Selection from crystals that contain tungsten by density

Target: a density of 7.919 g/cm³ within 0.400 g/cm³, among 13 crystals that contain tungsten. Each candidate was calculated individually with PBEsol using Quantum ESPRESSO.

The candidates and their known values of mean atomic mass are given in the table below.

```json
[
  {"candidate": "Na2WSnO6 (R-3)", "mean atomic mass (u)": 44.45},
  {"candidate": "Cd2WC2 (Imm2)", "mean atomic mass (u)": 86.54},
  {"candidate": "ZrHfW2Mo2 (Imm2)", "mean atomic mass (u)": 138.22},
  {"candidate": "CaWO4 (I4_1/amd)", "mean atomic mass (u)": 47.99},
  {"candidate": "W3MoO12 (P4mm)", "mean atomic mass (u)": 52.47},
  {"candidate": "Ta2WSi6 (C222)", "mean atomic mass (u)": 79.36},
  {"candidate": "Ta2WN3 (R32)", "mean atomic mass (u)": 97.96},
  {"candidate": "Ti2NbWO8 (Immm)", "mean atomic mass (u)": 41.71},
  {"candidate": "W3Si4Ge2 (C2/m)", "mean atomic mass (u)": 89.90},
  {"candidate": "WMoN (I-4m2)", "mean atomic mass (u)": 97.93},
  {"candidate": "WMoAsP3 (Cm)", "mean atomic mass (u)": 74.61},
  {"candidate": "VW3 (Fm-3m)", "mean atomic mass (u)": 150.62},
  {"candidate": "Mn3W2Si (P6_3/mmc)", "mean atomic mass (u)": 93.43}
]
```

Among crystals that contain tungsten, a higher mean atomic mass has mostly gone with a higher density in earlier results, and the selection was made accordingly. First, Ta2WN3 was calculated. The result is 15.605 g/cm³. To lower the result, a candidate with a lower mean atomic mass was selected: Ti2NbWO8, with 41.71 u. It gives 6.369 g/cm³. A straight line through the last two results puts the target at a mean atomic mass of about 51.15 u. Of the remaining candidates, W3MoO12 (52.47 u) comes nearest and gives 6.252 g/cm³. W3MoO12 moved the result away from the target. The mean atomic mass thus does not fully govern the outcome, and the search was continued. To raise the result, a candidate with a higher mean atomic mass was selected: WMoAsP3, with 74.61 u. It gives 8.274 g/cm³. The result matches the target of 7.919 g/cm³ within the tolerance, so this is the crystal sought.